We look for a crystal with a bulk modulus of 150.3 GPa within 4.0 GPa among 15 crystals that contain magnesium. Each candidate gets its own SevenNet-l3i5 calculation in SevenNet.

Earlier calculations give the formation energy of each candidate, as the following table lists.

| candidate | formation energy (eV/atom) |
|---|---|
| MgZn2Cd3O6 (Cm) | −1.399 |
| LuMgScGe2 (Cmmm) | −0.702 |
| MgZn7Cd2Te10 (Pm) | −0.510 |
| MgRuN2 (R3m) | −0.134 |
| Mg5Zn2O7 (I4/mmm) | −2.304 |
| Mg2GaInO5 (P6_3/mmc) | −2.157 |
| MgGaN (P4/nmm) | −0.429 |
| Mg11Co2 (I-43m) | 0.051 |
| Mg2Al5 (I4/mmm) | 0.007 |
| Mg2SnS3 (Immm) | −1.006 |
| MgPbSeS (R3m) | −0.892 |
| Mg3Zn4O7 (R3m) | −1.934 |
| Li2MgGeO4 (C2/m) | −2.115 |
| LaMg7 (P4/mmm) | −0.024 |
| Mg2TeSe (P4/mmm) | −0.961 |

We let earlier results guide the choice: for crystals that contain magnesium, the bulk modulus is mostly lower where the formation energy is higher.

1. We start with Mg2Al5, which gives 56.9 GPa.
2. Since the value is too low, we choose Mg3Zn4O7, with a lower formation energy of −1.934 eV/atom, and obtain 125.3 GPa.
3. The result falls short of the target. Next comes Mg5Zn2O7, whose formation energy is lower at −2.304 eV/atom, and it yields 151.1 GPa.

The result satisfies the target 150.3 GPa, so the search ends here. It takes three runs.